We seek the strain along [1-100] under uniaxial stress for which the density of MoN2 (P6_3/mmc) equals 7.07 g/cm³ within 0.01 g/cm³. The calculations are done with PET-OMat-S using UPET 0.3.1. The set of possible settings was limited to 0, +0.8, +1.6 and +2.4 %.

At 0 %, the calculation yields 7.17 g/cm³. The value obtained so far is too high. Since stretching a crystal usually lowers its density, the search moves to +0.8 %. This run gives 7.14 g/cm³. The last two runs suggest, on a straight line, a setting of about +2.67 %. The closest available choice is +2.4 %, which gives 7.07 g/cm³. The tolerance is met, and the search stops after three runs.